I want the biaxial strain in the (110) plane that brings the band gap of Sr2HfTiO6 (I4/m) to 2.612 eV, within 0.009 eV, and I find it through PBEsol calculations in Quantum ESPRESSO. Runs are possible at 0, +1, +2 and +3 %, and at no settings outside this list.

Starting at 0 %, I get 2.792 eV. Because the first run, at the end of the range, gave a value that was too high, I could only move in one direction. I chose +1 % and obtained 2.729 eV. From the last two runs, a linear estimate gives roughly +2.9 %. I use +3 %, as close as the settings allow, and get 2.613 eV. The value is within the tolerance, which completes the search in three runs.

The table below lists every run described above, in the order I made them.

| strain (%) | band gap (eV) |
|---|---|
| 0 | 2.792 |
| 1 | 2.729 |
| 3 | 2.613 |